Task: pick out, from 16 crystals of space group I4_1md, one with a volume per atom of 16.63 Å³ (within 0.70 Å³). The volume per atom comes from SevenNet-0 runs in SevenNet, one crystal per run.

For each candidate we already have the mean atomic mass:

```
candidate,mean atomic mass (u)
WAs,129.4
NbP,61.9
NbAs,83.9
TaAlO4,45.3
CrMoB2,42.4
FeMoB2,43.4
PrAlSn,95.5
SnSiO4,35.1
NbBi,150.9
TaBi,195.0
Ti4CO,36.6
VMoB2,42.1
TaAs,127.9
GeSnO4,42.6
Ga2TeS2,66.2
TiMoB2,41.4
```

In crystals of space group I4_1md, mean atomic mass and volume per atom mostly move together. Those with a higher mean atomic mass tend to have a larger volume per atom. We choose with this in mind.

Our first choice is TaBi. The calculation gives 24.02 Å³.

This is above the target. Next comes WAs, whose mean atomic mass is lower: 129.4 u. It gives 16.60 Å³.

This crystal meets the target of 16.63 Å³. The search is complete.